Locating the pressure that yields the required minimum direct gap in CuBiI2Br2 (P2/m)

The minimum direct gap of CuBiI2Br2 (P2/m) is calculated at several values of pressure with LDA+U in VASP, until it reaches 1.08 eV to within 0.01 eV. All structures used here had previously been relaxed with PBE+D3(BJ). The settings open to calculation are limited to 0, 1.5, 3, 4.5 and 6 GPa.

The initial calculation, at 0 GPa, returns 0.90 eV. A value below the target from the first run, taken at an end of the range, leaves only one direction open. Next in that direction is 3 GPa, with a result of 1.00 eV. On a linear estimate from the two latest runs, the target lies near 5.4 GPa. The nearest setting is 6 GPa, giving 1.09 eV. The target is met at 6 GPa, where the value is 1.09 eV. The search took three runs.